For AuSn2 (I4/mmm), the aim is to find the biaxial strain in the (001) plane at which the volume per atom comes to 22.639 Å³ within 0.030 Å³. Calculations with PBEsol, carried out in VASP 6.6.1, settle the matter. The search is confined to the settings -3.6, -2.4, -1.2 and 0 %, since these are the only ones at which a run can be made.

The first run, at 0 %, gives 22.922 Å³. It is known that stretching a crystal usually gives it more volume. With the current value too high, this fixes the side on which the search must continue, and the run with -2.4 % returned 22.466 Å³. Drawing a straight line through the last two points, one expects the target near -1.5 %. The run at -1.2 %, the nearest setting to this, yields 22.653 Å³. This meets the target 22.639 Å³ within the tolerance, which concludes the search after three runs.